Using VASP with PBEsol, runs at several values of the strain along [010] under uniaxial stress are made until the uniaxial stress of GaIn3As2P2 (Cm) is within 0.1 GPa of -0.4 GPa. Runs are available only at the following settings: -1, -0.5, +0.5 and +1 %.

A first run at -1 % yields -0.9 GPa. At this point the value is too low. We know that more stretching needs more tensile stress. Following that, the next choice is +0.5 %, and the result is 0.4 GPa. A straight line through the last two runs reaches the target at about -0.42 %. The nearest available setting is -0.5 %, which gives -0.4 GPa. That is within the tolerance of the target, so the search ends after three runs in total.